This section describes a search: at which biaxial strain in the (0001) plane does the density of SiGe3Pb2 (P3m1) come to 6.130 g/cm³, within 0.010 g/cm³? The calculations were done with PET-OMat-S, using UPET. We can run the calculation at 0, +1, +2 and +3 %, and at no other setting.

At 0 %, the first calculation gives 6.218 g/cm³.

The result so far is too high, and stretching a crystal usually lowers its density. On that basis the search continues with +2 %, which returns 6.044 g/cm³.

The last two points, joined by a straight line, suggest about +1.0 %. We take the nearest available setting, +1 %, which gives 6.131 g/cm³.

The result lies within the tolerance, which completes the search after three runs.